### HfO2 (P2_1/c): adjusting share of Hf replaced by W to reach a set formation energy

Runs with PBE in VASP 6.6.1 search for the share of Hf replaced by W that brings the formation energy of HfO2 (P2_1/c) to -2.81 eV/atom, within 0.10 eV/atom. The available settings are 0, 25, 50, 75 and 100 %, and nothing in between can be run.

Run one: 100 %, giving -1.60 eV/atom. Already at an end of the range, the first run gave a value that is too high. That leaves settings on one side only. Next is 75 %, which gives -2.02 eV/atom. Drawing a straight line through the last two results puts the target at about 28 %. The run at 25 %, the nearest setting, gives -3.00 eV/atom. Results at 25 % and 75 % bracket the target. The next run is at 50 %, in between, giving -2.52 eV/atom. Between 25 % and 50 %, two neighbouring settings, the result passes -2.81 eV/atom. Neither is close enough. 25 % is nearest, with -3.00 eV/atom. By a straight line, the target would be reached at about 35 %.